At which pressure does the lattice parameter c of AlGa5N6 (Cm) come to 7.50 Å, within 0.01 Å? This is found out here by a series of calculations with BLYP+D3(BJ), carried out in SIESTA. Calculations can be run only at the following settings: 0, 2.5, 5 and 7.5 GPa.

The first run is made at 0 GPa, and a value of 7.60 Å is obtained. A value that is too high has been obtained. As pressure usually shortens the lattice parameters, the next run is made at 5 GPa. This run yields 7.53 Å. A straight line through the last two runs reaches the target at about 7.1 GPa. The nearest setting available is 7.5 GPa, where 7.50 Å is obtained. This is within the tolerance, so the search is complete.